Which of 16 crystals of space group Amm2 has an effective electron mass of 0.50 mₑ, within 0.03 mₑ? The effective electron mass is calculated with PBE in CP2K for one candidate at a time. Structural relaxation preceded these calculations and was done with PBEsol.

The table below summarises the band gap of the candidates, known from earlier calculations.

| candidate | band gap (eV) |
|---|---|
| KZr2BiO6 | 3.5 |
| NaLaTi2O6 | 1.9 |
| KLaHf2O6 | 3.6 |
| YGa3N4 | 1.0 |
| Hf3GeO8 | 2.5 |
| CaHf2PbO6 | 3.2 |
| NbSn2SbO6 | 1.2 |
| KHf2BiO6 | 3.6 |
| TaBiSb2O10 | 0.9 |
| TaSb2PO10 | 1.1 |
| Zr3HfS8 | 0.8 |
| Y3BiSeSO4 | 2.1 |
| Li8SiGeO8 | 4.6 |
| BaSrPb2HF7 | 3.3 |
| Ga2B2PN3 | 0.6 |
| KTi2BiO6 | 2.4 |

The choice is guided by earlier results for crystals of space group Amm2: in these, a larger band gap mostly comes with a larger effective electron mass.

The search starts with Hf3GeO8, which gives 0.62 mₑ.

Too high a result calls for a smaller band gap, and Y3BiSeSO4, with 2.1 eV, gives 0.97 mₑ.

The result for Y3BiSeSO4 went the wrong way, which shows that the band gap is not the only thing that counts. The search continues from here. Since the result is too high, the next candidate has a smaller band gap. This is Ga2B2PN3, at 0.6 eV, and it gives 0.25 mₑ.

A straight line through the last two results puts the target at a band gap of about 1.1 eV. Of those left, TaSb2PO10 comes nearest (1.1 eV), and it gives 0.49 mₑ.

The crystal thus meets the target within the tolerance, and the search ended.